**A wanted electron affinity sought among films with (010) faces**

An electron affinity of 4.74 eV, to within 0.10 eV, is the aim of a search among 11 films with (010) faces. Candidates are calculated one at a time with vdW-DF-C09 in SIESTA 5.4.2. Relaxation of the structures had been carried out beforehand with PBEsol.

The table below lists the band gap of the candidates as known from earlier calculations.

| candidate | crystal structure | film | band gap (eV) |
|---|---|---|---|
| AlInCu2O4(010) | C2/m | 4.6 Å | 0.469 |
| KCSN(010) | Pbcm | 9.9 Å | 4.210 |
| V2CdO6(010) | C2/m | 7.1 Å | 2.290 |
| Ta2O5(010) | Pmmn | 13.0 Å | 0.817 |
| TaNbO5(010) | Cm | 3.8 Å | 2.637 |
| GaIn2As3(010) | Cc | 12.6 Å | 0.750 |
| LiHC2O2(010) | P-1 | 14.1 Å | 2.947 |
| AlB3PN3(010) | Cm | 7.0 Å | 0.837 |
| Li4TaAlO6(010) | Amm2 | 10.3 Å | 3.202 |
| Bi4PClO4(010) | C2/m | 3.8 Å | 0.885 |
| Li3Al2GaO6(010) | C2/m | 8.5 Å | 3.413 |

Earlier results for films with (010) faces indicate that a larger band gap mostly comes with a smaller electron affinity, and the candidates are chosen with this in mind.

An electron affinity of 3.91 eV is obtained for the first candidate, TaNbO5(010). Too low a value is obtained, so the search moves to a smaller band gap. For V2CdO6(010), with 2.290 eV, the result is 4.73 eV. The target value of 4.74 eV is reached with this crystal, after two runs in total.